# Using the shear strain between [001] and [110] to reach a given minimum optical phonon frequency for TiH2 (I4/mmm)

Using UPET with PET-OMAD-S, we search for the shear strain between [001] and [110] at which the minimum optical phonon frequency of TiH2 (I4/mmm) equals 1153.8 cm⁻¹ within 0.7 cm⁻¹. Calculations are possible at 0, +1.12, +2.25 and +3.38 %, but not at any setting in between.

Starting at +3.38 %, we obtain 1133.3 cm⁻¹.

At the extreme setting the value is too low. With no setting further out to try, the search has to continue on the opposite side, and +1.12 % is the next candidate. Its result is 1152.3 cm⁻¹.

The direction was right but the step too short, so we continue to 0 %, which gives 1154.1 cm⁻¹.

As this falls within the tolerance, we stop the search, having made three runs in total.

Interpolated between the runs, the value of exactly 1153.8 cm⁻¹ lies at about +0.19 %.